The aim is the strain along [0001] under uniaxial stress that brings the mean nearest-neighbour distance of Co2Ni2CuPd (P3m1) to 2.4868 Å, within 0.0020 Å. Calculations with PBE in VASP answer this. The accessible settings are limited to -2, -1, 0, +1 and +2 %.

At +2 %, the first run yields 2.5031 Å. The result is too high. It is known that stretching a crystal usually moves its atoms apart, which points to 0 %. The run at 0 % gives 2.4877 Å. This meets the target within tolerance, which ends the search.